# Selecting one of the crystals of two elements by its density

The aim of this search is a density of 7.11 g/cm³ within 0.40 g/cm³ among 16 crystals of two elements. The density of each candidate was calculated individually with PBEsol+D3(BJ) in GPAW 26.7.0.

The mean atomic mass of each candidate is already known and is listed in the following table.

| candidate | mean atomic mass (u) |
|---|---|
| SnS2 (CdI2 type) | 60.94 |
| BN (zinc blende) | 12.41 |
| YCu (CsCl type) | 76.23 |
| KCl (rock salt) | 37.27 |
| MgB2 (P6/mmm) | 15.31 |
| WB2 (P6/mmm) | 68.49 |
| FeSi2 (P4/mmm) | 37.34 |
| TiCo (CsCl type) | 53.40 |
| HfN (zinc blende) | 96.25 |
| CaCl2 (rutile) | 36.99 |
| SnTe (rock salt) | 123.16 |
| MgO2 (R-3m) | 18.77 |
| AlAu (CsCl type) | 111.98 |
| TiAl (WC type) | 37.42 |
| Ti3Al (Fm-3m) | 42.65 |
| FeGe2 (I4/mcm) | 67.03 |

Among crystals of two elements, a higher mean atomic mass has mostly gone with a higher density in earlier results, and I chose candidates accordingly.

1. For the first candidate, MgO2, the calculation gives 3.16 g/cm³.
2. To raise the result, I turned to TiCo, which has a higher mean atomic mass of 53.40 u. Its result is 7.25 g/cm³.

The search therefore ends here, with this crystal as the one sought.